# Locating the pressure at which SiO2 (Pa-3) attains a required lattice parameter a

We sought the pressure at which the lattice parameter a of SiO2 (Pa-3) reaches 4.426 Å, within 0.001 Å, using PBE0 calculations in the unnamed plane-wave code. Runs are available at 0, 1.5, 3 and 6 GPa and at no other settings.

At 0 GPa, the calculated value is 4.430 Å. The value obtained so far is too high. Since pressure usually shortens the lattice parameters, the next run was made at 1.5 GPa, which gives 4.424 Å. No available setting meets the tolerance. The target, 4.426 Å, lies between the results for the neighbouring settings 0 GPa and 1.5 GPa, of which 1.5 GPa comes closer, at 4.424 Å. Interpolating linearly between them places the target at approximately 1.0 GPa.